# Finding the strain along [001] under uniaxial stress that gives AlB7N8 (Cmm2) the volume per atom I want

Which strain along [001] under uniaxial stress brings the volume per atom of AlB7N8 (Cmm2) to 9.329 Å³, within 0.010 Å³, can be answered with PBE+D3(BJ) calculations in VASP 6.6.1, and that is what was done here. The choice is restricted to -3, -2, -1 and 0 %, since those are the only settings at which runs can be made.

The search begins at -2 %, which gives 9.261 Å³. The value so far is too low, and since stretching a crystal usually gives it more volume, the next setting to try is 0 %, which gives 9.395 Å³. Drawing a straight line through the two most recent points puts the target near -1.0 %, so the next run is at -1 %, the closest setting available, and it yields 9.330 Å³. That meets the target within the tolerance, so we can stop here.